## Finding the pressure that gives VC (rock salt) a target volume per atom

The task is to find the pressure at which the volume per atom of VC (rock salt) reaches 8.65 Å³, within 0.02 Å³. Each run is a GFN1-xTB calculation in tblite 0.8.0. The workflow accepts 0, 3, 6 and 12 GPa as settings and no others.

The search starts at 0 GPa, where the result is 8.78 Å³.

It is known that pressure lowers the volume per atom. As the value so far is too high, 3 GPa is the appropriate next setting. It yields 8.65 Å³.

The result matches the target 8.65 Å³ within the tolerance, so no further runs are needed.